### Setting the lattice parameter b of SrRuO3 (Cmcm) by varying the share of O replaced by N

We seek the share of O replaced by N at which SrRuO3 (Cmcm) has a lattice parameter b of 10.117 Å. A deviation of 0.010 Å is accepted. The lattice parameter b is calculated with PBEsol, using the unnamed code. Runs are possible at 0, 5.56, 8.33 and 16.67 %, and at no other setting.

The first setting is 16.67 %. It gives 10.206 Å.

The value from the first run is too high. That run used the outermost setting, so nothing lies further in that direction. We therefore turn to 8.33 %, and obtain 10.118 Å.

This is within the tolerance. No further run is needed.